Among 14 sheets that contain gallium, which one has a band gap of 0.660 eV, within 0.090 eV? To answer this, we calculate the band gap with r2SCAN+D3(BJ) in the unnamed plane-wave code, one candidate after another.

The mean nearest-neighbour distance of each candidate is known from earlier calculations. The values are listed below.

| candidate | form | mean nearest-neighbour distance (Å) |
|---|---|---|
| GaBiTe3 | single layer | 2.9138 |
| GaInTe2 | 3 layers | 2.6832 |
| Ga4In2SeS5 | 2 layers | 2.3894 |
| GaInS2 | single layer | 2.4297 |
| Ga3In3TeSe5 | 2 layers | 2.5223 |
| GaTeCl | 3 layers | 2.3314 |
| GaInTeSe | 3 layers | 2.6327 |
| GaS | 2 layers | 2.3264 |
| AlGaTe2 | single layer | 2.5719 |
| ZnGa2S4 | single layer | 2.2708 |
| Ga3In3Te4Se2 | 2 layers | 2.6112 |
| Ga2SnI6 | 4 layers | 2.6288 |
| Ga2AsI | 2 layers | 2.5265 |
| GaInSe2 | single layer | 2.5108 |

Earlier results suggest a rule that holds for sheets that contain gallium. Where the mean nearest-neighbour distance is larger, the band gap is mostly smaller. We follow this rule in choosing candidates. The search starts with AlGaTe2, which gives 2.146 eV. Too high. We move to a larger mean nearest-neighbour distance and select GaBiTe3, with 2.9138 Å. There the value is 0.202 eV. The value is too low. A smaller mean nearest-neighbour distance is called for, so GaInTe2 comes next (2.6832 Å). The result is 0.908 eV. The search ends here without a match. The results so far, together with the rule that guided the search, place the wanted crystal at a mean nearest-neighbour distance between 2.6832 Å and 2.9138 Å. None of the untried candidates lies in that range. The closest result was that of GaInTe2, at 0.908 eV.